# PtGe (Pnma): adjusting biaxial strain in the (001) plane to reach a set density

Task: find the biaxial strain in the (001) plane at which the density of PtGe (Pnma) reaches 13.88 g/cm³, within 0.01 g/cm³. Calculations with LDA in GPAW answer this. At 0, +0.75, +1.5 and +2.25 % a run is possible, and at no other setting.

Run one: 0 %, giving 14.06 g/cm³. So far the result is too high, and stretching a crystal usually lowers its density. That points to +1.5 %, which gives 13.87 g/cm³. This lies within the tolerance. Done in two runs.